This section seeks the pressure for which TiIr (CsCl type) attains a mean nearest-neighbour distance of 2.637 Å, allowing a deviation of 0.002 Å. The mean nearest-neighbour distance is calculated with AM05 using VASP 6.6.1. Runs were possible at 0, 4, 8 and 12 GPa only, and the discussion below is confined to these settings.

At 0 GPa, the initial calculation yields a value of 2.666 Å.

At 4 GPa, the calculation gives 2.652 Å. This setting was selected because the preceding value was too high and because pressure usually brings the atoms closer together.

Drawing a straight line through the two most recent results, the target would be met at approximately 8.3 GPa. The calculation is therefore made at 8 GPa, the nearest available setting, and gives 2.638 Å.

With this result, the target of 2.637 Å is met within the tolerance, and the search concludes after three runs.